**Finding the biaxial strain in the (001) plane at which Nb4AsP3 (Pmm2) has the strain normal to the plane we want**

Which biaxial strain in the (001) plane brings the strain normal to the plane of Nb4AsP3 (Pmm2) to 1.101 %? We accept anything within 0.200 %. To find out, we run PBEsol in VASP 6.6.1. Nothing between the listed points is computed. The available settings are -2, -1, +1 and +2 %.

Start with -2 %. The value comes out at 2.062 %. Right now we are too high. From physics, a crystal that is stretched in a plane usually gets thinner across it. So the next run should use -1 %. That run gives 0.987 %.

This is close enough to 1.101 %. We are done, after two runs. Interpolating between the runs, exactly 1.101 % would come at about -1.11 %.